To determine which of 16 crystals of three elements has a density of 2.8 g/cm³ (tolerance 0.3 g/cm³), successive vdW-DF-C09 calculations were performed in SIESTA 5.4.2, one candidate at a time. Below, the candidates are listed together with their previously known mean atomic mass.

```
candidate         structure  mean atomic mass (u)
NbPCl                 P-6m2                 53.11
Li3SnC2                Imm2                 27.26
TiAlNi6                Pmm2                 53.38
Ta5MoN6               P-6m2                 90.40
MoSnTe4                P3m1                120.84
SnSeS                    Cm                 76.58
Co2NiRh                Pmm2                 69.87
SrLiN              P4_2/mmc                 36.19
Ge2Sn2C                  Cm                 78.94
TlCdCl3    cubic perovskite                 84.63
LiH2N                  Fddd                  5.74
WSeS                    R3m                 98.29
In2PN                 P-4m2                 68.66
GaBP2                  P3m1                 35.62
AlBP2                  C2/m                 24.93
MnGa2Hg2               Fmmm                119.11
```

The selection relied on a trend seen in earlier results for crystals of three elements, in which a higher mean atomic mass usually accompanies a higher density. WSeS was calculated first, with a density of 8.7 g/cm³. With the result above the target, the search moved to SrLiN, whose mean atomic mass is lower at 36.19 u, and obtained 3.4 g/cm³. A straight line through the last two results places the target at a mean atomic mass of about 29.16 u. Of the remaining candidates, Li3SnC2 (27.26 u) comes closest, and it gave 2.6 g/cm³. As the value lies within the tolerance, this is the crystal sought, found after three runs.